Determination of the strain along [11-20] under uniaxial stress yielding a specified volume per atom for AlN (wurtzite)

Calculations with revPBE+D3(BJ) in SIESTA were used to find the strain along [11-20] under uniaxial stress at which AlN (wurtzite) attains a volume per atom of 10.41 Å³, within 0.01 Å³. Only the values 0, +1, +2 and +3 % can be sampled in the calculations.

The search was begun at 0 %, where 10.28 Å³ was obtained. Because stretching a crystal usually gives it more volume, a value that is too low indicates on which side the next setting should lie. Accordingly, +2 % was tried, with a result of 10.37 Å³. By a linear estimate, the target is reached at about +2.9 %. The run at the nearest setting, +3 %, yielded 10.41 Å³. This lies within the tolerance, and the search was ended after three runs.